Task: find which of 13 crystals that contain ruthenium has a density of states near the Fermi level of 0.845 states/eV per atom, within 0.020 states/eV per atom. The density of states near the Fermi level is calculated for one candidate at a time with PBE in Quantum ESPRESSO 7.5. The table below gives the mean atomic mass of every candidate, known in advance.

| candidate | structure | mean atomic mass (u) |
|---|---|---|
| Al2Cu3Ru3 | R-3m | 68 |
| RuWCN | Pmm2 | 78 |
| RuSi | P4/nmm | 65 |
| CoNiRu2 | P3m1 | 80 |
| TaNbRhRu5 | Pmm2 | 110 |
| HfRu2N3 | P-3m1 | 70 |
| RuBiO3 | R3m | 72 |
| IrRu3 | Pmm2 | 124 |
| Al5Co3Ru2 | P-6m2 | 51 |
| TaAlNiRu | P4mm | 92 |
| ZnRu3N | Pm-3m | 77 |
| RuPC | Pmm2 | 48 |
| Ru3W | Cu3Au type | 122 |

Guiding rule, from earlier results for crystals that contain ruthenium: the mean atomic mass and the density of states near the Fermi level mostly rise together, so a higher mean atomic mass points to a higher density of states near the Fermi level. The search begins with CoNiRu2, for which the result is 1.203 states/eV per atom. The result is too high. Al5Co3Ru2, with a lower mean atomic mass (51 u), follows and gives 0.843 states/eV per atom. That matches the target of 0.845 states/eV per atom, so this crystal is the one sought. The search is complete after two runs.